Volume per atom as a control parameter for the pressure of HfN (zinc blende)

Calculations at the PBE level with the unnamed code were used to find the volume per atom for which the pressure of HfN (zinc blende) equals -15.3 GPa to within 2.0 GPa. The search is limited to the values 13.314, 13.681, 14.053, 14.423, 14.846, 15.163, 15.533 and 16.47 Å³, at which calculations can be performed.

The search was started at 14.053 Å³, where 11.5 GPa was found. The value obtained so far was too high. Since a smaller volume means a higher pressure, the search moved to 15.163 Å³, which gave -4.0 GPa.

A straight line through the last two runs reaches the target at about 15.97 Å³. The nearest available setting, 15.533 Å³, gave -7.9 GPa. A linear estimate from the previous two runs suggests 16.24 Å³. Accordingly, 16.47 Å³ was chosen as the nearest available setting, yielding -15.9 GPa. With this value, the target is reproduced within the tolerance, and the search was terminated.

A complete list of the runs, given in the order of execution, is provided in the table below.

```
volume per atom (Å³)  pressure (GPa)
14.053                          11.5
15.163                          -4.0
15.533                          -7.9
16.47                          -15.9
```